Target: a minimum direct gap of 5.740 eV (tolerance 0.020 eV) for Sr2ZrHfO6 (P2_1/c), to be reached by adjusting the biaxial strain in the (001) plane. Method HSE06@PBE, code GPAW. All calculations start from structures previously relaxed with r2SCAN. The available settings are 0, +0.8, +1.6 and +2.4 %, and runs at any other setting are not possible.

The search begins at 0 %, which gives 5.827 eV. The value from the first run, taken at a range limit, exceeds the target. The search continues on the one open side with +0.8 %, which gives 5.735 eV. That meets the target of 5.740 eV. Search complete.